# Shear modulus search among crystals that contain beryllium

Goal: a shear modulus of 29 GPa, within 1 GPa, among 11 crystals that contain beryllium. Method SevenNet-l3i5, program SevenNet 0.13.0, one crystal per run. Known values of mean nearest-neighbour distance from previous calculations, per candidate:

```
candidate   structure  mean nearest-neighbour distance (Å)
MnBe3Se4        P-43m                                2.316
LaScBe2O5          Cc                                1.745
Be3CdTe4        P-43m                                2.544
MnBeSe2         P-4m2                                2.359
Be2Cd3Te5         R3m                                2.656
Be4HgTe5        I-4m2                                2.505
Na2BeO2        I4/mmm                                1.813
BeGeAs2           R3m                                2.320
BeCdSeS          Pmm2                                2.305
LiBeCuIr        F-43m                                2.427
Be2Si2As3P         Pm                                2.267
```

For crystals that contain beryllium, earlier results give a trend: where the mean nearest-neighbour distance is larger, the shear modulus is mostly lower. The choice of candidates follows this.

Start with Be2Cd3Te5: 14 GPa. Below target, so smaller mean nearest-neighbour distance next: BeGeAs2, mean nearest-neighbour distance 2.320 Å, gives 29 GPa. This is the crystal sought. Search closed.